Question: at which strain along [001] under uniaxial stress does the mean nearest-neighbour distance of HfO2 (P4_2/nmc) reach 2.0504 Å, within 0.0010 Å? Answered with MACE-MPA-0+D3(BJ) calculations in MACE 0.3.16. Only the settings -2.4, -1.2, 0, +1.2 and +2.4 % are open for runs.

Starting at −1.2 %, the result is 2.0695 Å. Above target. To find the direction, a second run at 0 %: 2.0626 Å. The last two points put the target near +2.1 % on a straight line. Run at +2.4 %, the nearest available, gives 2.0509 Å. Within tolerance at +2.4 % (2.0509 Å). Total: three runs.